Which of 10 films with (001) faces has a net spin moment per atom of 0.36 μB, within 0.04 μB? I worked through them one at a time with PBEsol calculations in the unnamed code.

Earlier calculations give the mean nearest-neighbour distance of each candidate, listed in the table below.

```
candidate       crystal structure                     film  mean nearest-neighbour distance (Å)
Co3B(001)                    Pnma                   10.9 Å                                1.978
Co3Se4(001)                  C2/m                   15.8 Å                                2.297
Ti3O5(001)                      –  10 Å, Ti at the surface                                1.883
MnGaFeAs(001)                P2_1                    4.7 Å                                2.438
Ni4Pd2Pt3(001)                  –  12 Å, Pd at the surface                                2.563
ZrTiAg(001)                     –  12 Å, Ti at the surface                                2.852
CoRh2Ru(001)                    –   8 Å, Ru at the surface                                2.522
CoCu(001)                    P2/m                   12.1 Å                                2.406
FeCo2(001)                      –   8 Å, Fe at the surface                                2.404
HfVO4(001)                 P2_1/c                   15.3 Å                                1.895
```

Among films with (001) faces, a larger mean nearest-neighbour distance has mostly gone with a larger net spin moment per atom in earlier results. I relied on that when picking candidates.

First I calculated FeCo2(001) and got 1.94 μB. With the value too high, the next candidate is HfVO4(001), with a smaller mean nearest-neighbour distance (1.895 Å). It yields 0.17 μB. Linearly, the last two results point to a mean nearest-neighbour distance of about 1.950 Å. The nearest remaining crystal is Co3B(001) with 1.978 Å. It comes out at 0.87 μB. Going through my results again, the search rule says the crystal I want should have a mean nearest-neighbour distance somewhere from 1.895 Å to 1.978 Å. I checked the candidates I haven't run yet, and none of them lands there. The closest value I have is 0.17 μB, for HfVO4(001), so I'll leave the search at that.